Finding the biaxial strain in the (001) plane at which AlAs (zinc blende) has the required minimum direct gap

This section looks for the biaxial strain in the (001) plane at which the minimum direct gap of AlAs (zinc blende) is 1.808 eV, within 0.010 eV. All runs use PBE in GPAW. The accessible settings are limited to -1, -0.5, 0, +0.5 and +1 %, and no intermediate values can be run.

Starting at 0 %, the result is 1.754 eV. The result lies below the target, but one run cannot tell which way to move. At -0.5 %, the second run gives 1.778 eV. From a linear estimate through the last two runs, the target lies near -1.12 %. The run at -1 %, the closest available, gives 1.802 eV. The search is complete, since this value is within the tolerance.